Target density for AlGaIn2As4 (Pm) through adjustment of the biaxial strain in the (100) plane

We want to find the biaxial strain in the (100) plane at which AlGaIn2As4 (Pm) has a density of 4.963 g/cm³, give or take 0.020 g/cm³. The runs use SevenNet-l3i5 in SevenNet. We can run the calculation at -3, -1.5, 0, +1.5 and +3 %, and at no other setting.

We start at 0 % and obtain 4.877 g/cm³.

The result so far is too low, and stretching a crystal usually lowers its density. On that basis the search continues with -1.5 %, which returns 4.973 g/cm³.

This is within the tolerance, so the search ends here.